### Finding the biaxial strain in the (001) plane that gives Cu3Ag (C2/m) a chosen Fermi velocity

Which biaxial strain in the (001) plane gives Cu3Ag (C2/m) a Fermi velocity of 10.392 ×10⁵ m/s, within 0.020 ×10⁵ m/s? To find out, we calculate the Fermi velocity with r2SCAN in GPAW at several settings. Only the settings -1.2, 0, +1.2 and +2.4 % are open to calculation, and no values in between can be tried.

At 0 %, the starting point, the result is 10.701 ×10⁵ m/s. This is too high, and a single run does not tell us which way to go. A second run at +1.2 % gives 10.450 ×10⁵ m/s. Right direction, not far enough. At +2.4 %, one step further, the result is 10.395 ×10⁵ m/s. We have our answer: +2.4 %, giving 10.395 ×10⁵ m/s. It took three runs to get there.